This section looks for the strain along [010] under uniaxial stress at which ZrTiO4 (Pmmm) has a transverse strain of 0.380 %. A deviation of 0.040 % is allowed. The calculations use SevenNet-l3i5 in SevenNet. Runs are possible only at the following settings: -2.4, -1.2, +1.2 and +2.4 %.

The first run, at +2.4 %, gives -0.320 %. So far the result is too low. Since a crystal that is stretched in one direction usually shrinks across it, the next setting should be +1.2 %. The run with +1.2 % gives -0.169 %. The last two runs define a straight line. This line reaches the target at roughly -3.2 %. The run at the nearest setting, -2.4 %, gives 0.386 %. This is within the tolerance. The search is complete.